# Setting the band gap of WS2 (P6_3/mmc) through the biaxial strain in the (0001) plane

The task was to find, by calculation with PBE0@PBE in GPAW 26.7.0, the biaxial strain in the (0001) plane at which WS2 (P6_3/mmc) has a band gap of 2.000 eV within 0.006 eV. The structures used here come from an earlier relaxation with PBE+D3(BJ), not with the method used for these values. I should say that runs are possible at -2.4, -1.2, 0, +1.2 and +2.4 % and at nothing in between.

Starting at +1.2 %, the result was 1.982 eV. This is below the target, but a single run doesn't show which way to move. A second run at +2.4 % gave 1.920 eV.

That step went the wrong way, so the next run was at -1.2 %, on the other side. It gave 2.020 eV. The linear estimate from the two latest runs is about -0.5 %. At 0 %, the nearest setting available, the result was 1.996 eV. This result is close enough to 2.000 eV, so no further runs are needed. The search took four runs in total.